The aim is a mean nearest-neighbour distance of 1.949 Å for GeSnO4 (I-4m2), within 0.001 Å, and the strain along [001] under uniaxial stress needed for it is determined by calculation (PBE, VASP 6.6.1). For this question, results can be obtained at -1.2, 0, +1.2 and +2.4 % only.

A first run was made at 0 %, giving 1.946 Å.

It is known that stretching a crystal usually moves its atoms apart. As the current value is too low, +2.4 % is chosen for the next run, and a value of 1.953 Å is obtained.

A linear estimate from the last two runs places the target near +1.0 %. The closest available setting is +1.2 %, where 1.949 Å was obtained.

This agrees with the target of 1.949 Å within the tolerance. The search is therefore completed, after three runs.